This example searches 15 crystals that contain gallium for a band gap of 4.732 eV, within 0.200 eV. Using GPAW with GLLB-SC, we calculate the candidates one by one. The crystal structures were relaxed beforehand with PBE, a different method from the one used for these values. The table below gives the known mean atomic mass of each candidate.

| candidate | structure | mean atomic mass (u) |
|---|---|---|
| GaInO3 | P6_3/mmc | 47 |
| AlGa2Sb3 | P3m1 | 89 |
| GaInO3 | R-3 | 47 |
| AlGa3In4As2P6 | Pm | 64 |
| GaBAs2 | R3m | 58 |
| Ga2CdTe4 | I-4 | 109 |
| GaCuAsBr | R3m | 72 |
| Sc2AlGaO6 | Cm | 28 |
| Ga5InN6 | R3 | 46 |
| AlGaIn2P4 | Pc | 56 |
| Al2Ga2SbAs3 | Cm | 67 |
| Al2GaN3 | P6_3mc | 28 |
| ScAlGaN3 | Imm2 | 31 |
| YAl4GaN6 | Cm | 29 |
| GaInAsP | R3m | 73 |

Earlier results for crystals that contain gallium show that those with a higher mean atomic mass mostly have a smaller band gap, and this guides the choice of candidates. The first candidate is Sc2AlGaO6, with a band gap of 6.497 eV. This is above the target. A higher mean atomic mass should help. GaInO3 (P6_3/mmc) has a mean atomic mass of 47 u, and its result is 3.215 eV. Joining the last two results with a straight line points to a mean atomic mass near 38 u. The closest remaining candidate is ScAlGaN3, at 31 u, which yields 3.523 eV. Below the target: a lower mean atomic mass is needed, and YAl4GaN6, at 29 u, gives 4.725 eV. That is close enough to 4.732 eV, and the search ends with this crystal.